## Selecting among crystals that contain aluminium by band gap

The aim here is to find which of 13 crystals that contain aluminium has a band gap of 2.5 eV within 0.2 eV, calculating the band gap with G0W0@PBE in ABINIT 10.8.3 for one candidate at a time. The crystal structures used here had been relaxed beforehand with PBEsol. The candidates are listed below together with their mean atomic mass, known in advance.

<table>
<tr><th>candidate</th><th>mean atomic mass (u)</th></tr>
<tr><td>YScAlN3 (P3m1)</td><td>33.8</td></tr>
<tr><td>ScAlN2 (P4/mmm)</td><td>25.0</td></tr>
<tr><td>ScAlN2 (R-3m)</td><td>25.0</td></tr>
<tr><td>GaAlP2 (P3m1)</td><td>39.7</td></tr>
<tr><td>YAlN2 (P3m1)</td><td>36.0</td></tr>
<tr><td>LaAlO3 (cubic perovskite)</td><td>42.8</td></tr>
<tr><td>GaAlSb2 (P3m1)</td><td>85.1</td></tr>
<tr><td>YAlO3 (cubic perovskite)</td><td>32.8</td></tr>
<tr><td>Al2InAsP2 (P3m1)</td><td>50.9</td></tr>
<tr><td>GaAlN2 (P3m1)</td><td>31.2</td></tr>
<tr><td>AlN (P6_3/mmc)</td><td>20.5</td></tr>
<tr><td>GaAlAs2 (P3m1)</td><td>61.6</td></tr>
<tr><td>Al2O3 (R-3c)</td><td>20.4</td></tr>
</table>

The choice of candidates was guided by a trend seen earlier for crystals that contain aluminium: where the mean atomic mass is higher, the band gap is mostly smaller. The first candidate is Al2O3, whose band gap comes out as 8.6 eV. Being too high, the result leads to GaAlAs2, a candidate with a higher mean atomic mass of 61.6 u. Its calculation gives 1.3 eV. A linear estimate from the two latest results places the target near a mean atomic mass of 54.8 u, so Al2InAsP2, whose mean atomic mass of 50.9 u is the closest among those remaining, is next. It gives 1.9 eV. From a straight line through the last two results, the target should lie at a mean atomic mass of about 40.2 u. Among the remaining crystals, GaAlP2, at 39.7 u, is closest and gives 2.2 eV. The two most recent results, joined by a straight line, point to a mean atomic mass near 28.5 u, and GaAlN2, with 31.2 u the closest of those left, gives 4.1 eV. Drawing a straight line through the last two points gives a mean atomic mass of roughly 38.4 u for the target, and the nearest remaining candidate, YAlN2 (36.0 u), yields 2.5 eV. This is the crystal the search was looking for, so no further candidates were examined.